**Screening of crystals of space group R3 for a given formation energy**

Among 14 crystals of space group R3, we searched for one with a formation energy of −2.15 eV/atom to within 0.05 eV/atom. Each candidate was calculated in turn with PBE+U as implemented in VASP 6.6.1. The following table lists the mean atomic mass, which is known for every candidate.

```
candidate    mean atomic mass (u)
LiYCo6O8                    36.09
MnNi2SeO6                   34.73
Al2GaCoO6                   27.86
Mn3AsO4F3                   32.79
Mg3Mn3B4O12                 21.50
AlFe3B6O15                  19.97
Mn3SbO4F3                   37.05
MnNi2BiO6                   47.73
SrCr2BiO6                   49.66
Mn3PO4F3                    28.80
KFeP3O9                     23.70
Fe3Co3B4O12                 26.34
Gd15Al4Ga                  126.82
Rb2CrGe3O9                  38.99
```

For crystals of space group R3, earlier results indicate that the formation energy is mostly higher where the mean atomic mass is higher. The choice of candidates follows this trend.

We started with Mn3AsO4F3, which gave −2.25 eV/atom.

The value was too low. The next candidate, Mn3SbO4F3, has a higher mean atomic mass of 37.05 u, and it gave −2.25 eV/atom.

With the result below the target, we turned to Rb2CrGe3O9, whose mean atomic mass of 38.99 u is higher. It yielded −2.12 eV/atom.

It is therefore the crystal that was looked for. The search required three runs.